Search for the biaxial strain in the (10-10) plane that gives TaN (P-62m) a target in-plane stress

For TaN (P-62m), the biaxial strain in the (10-10) plane is varied until the in-plane stress equals -10.1 GPa within 0.9 GPa. All runs use PBE in VASP 6.6.1. Runs are restricted to the settings -1.5, -0.75, +0.75 and +1.5 %.

At +0.75 %, the first result is 4.6 GPa. So far the result is too high. It is known that more stretching needs more tensile stress. The next setting was therefore -0.75 %, which gave -4.8 GPa. A straight line through the two latest results meets the target at about -1.60 %. The setting -1.5 % is taken as nearest and gives -9.9 GPa. This result lies within the tolerance, so no further runs are needed. Total: three runs.